We seek the strain along a shortest lattice vector under uniaxial stress for which the mean nearest-neighbour distance of C (single layer) equals 1.4092 Å within 0.0010 Å. The calculations are done with LCBOP using LAMMPS 22 Jul 2025. Only the settings -3, -1.5, 0, +1.5 and +3 % were available for the runs.

A first calculation at 0 % returns 1.4199 Å.

The result so far is too high. It is known that stretching a crystal usually moves its atoms apart. The next run therefore uses -1.5 %. It gives 1.4088 Å.

This is close enough to the target value of 1.4092 Å. The search therefore ends.